At what pressure does the mean nearest-neighbour distance of TaRu2 (P6_422) come to 2.6305 Å? A result within 0.0008 Å is accepted, and each run is made with PBEsol in VASP 6.6.1. Only a limited set of settings is available for the calculations, namely 0, 2, 4 and 6 GPa.

At 0 GPa, the calculation yields 2.6410 Å. It is known that pressure usually brings the atoms closer together. With the current value too high, the setting is therefore moved to 4 GPa, and 2.6308 Å is obtained. This is within the tolerance, and the search is ended.